The aim is to find the biaxial strain in the (0001) plane at which AlGa4P4N (R3m) has a density of 4.115 g/cm³, within 0.010 g/cm³. The density is calculated with LDA in SIESTA. The available settings are limited to -4.5, -3, -1.5 and 0 %.

A first calculation at -1.5 % gives 4.206 g/cm³. It is known that stretching a crystal usually lowers its density. With the value so far too high, the search moves to 0 %, which yields 4.110 g/cm³. At 0 %, with 4.110 g/cm³, the result lies within the tolerance, and the search ends after two runs.